This protocol describes a search for the biaxial strain in the (010) plane at which the strain normal to the plane of Si7GeSn2 (Cm) equals -1.0 % within 0.1 %. All runs use PET-OMat-S in UPET 0.3.1. In this protocol, the allowed settings are fixed to -2, -1, +1 and +2 %. Intermediate settings cannot be run.

At -2 %, the first calculation gives 1.2 %. Known from physics: a crystal that is stretched in a plane usually gets thinner across it. With the current value too high, the search moves to -1 % and obtains 0.6 %. A straight line through the two latest points gives about +1.7 %. We run the nearest available setting, +2 %, and get -1.0 %. The result is within the tolerance, which completes the search. In total we made three runs.

For reference, all runs are collected in the following table in the order they were carried out.

| strain (%) | normal strain (%) |
|---|---|
| -2 | 1.2 |
| -1 | 0.6 |
| 2 | -1.0 |